Using rSCAN in VASP, we calculate the minimum direct gap of 8 crystals of space group P2 one by one until one reaches 2.69 eV within 0.10 eV. Earlier calculations give the mean nearest-neighbour distance of each candidate, as the table lists.

| candidate | mean nearest-neighbour distance (Å) |
|---|---|
| MgZnW2O8 | 1.873 |
| ScTa2AlO8 | 1.926 |
| LuScTa2O8 | 1.964 |
| YScTa2O8 | 1.966 |
| LaScTa2O8 | 1.978 |
| MgZnMo2O8 | 1.850 |
| GeSn3O8 | 1.958 |
| MgZnTe2O8 | 1.913 |

Earlier results for crystals of space group P2 show that those with a larger mean nearest-neighbour distance mostly have a larger minimum direct gap. This guides the choice of candidates.

The search starts with MgZnW2O8 and yields 3.44 eV. Too high. The next candidate, MgZnMo2O8, has a smaller mean nearest-neighbour distance (1.850 Å) and yields 2.74 eV. That matches the target of 2.69 eV, and the search stops after two runs.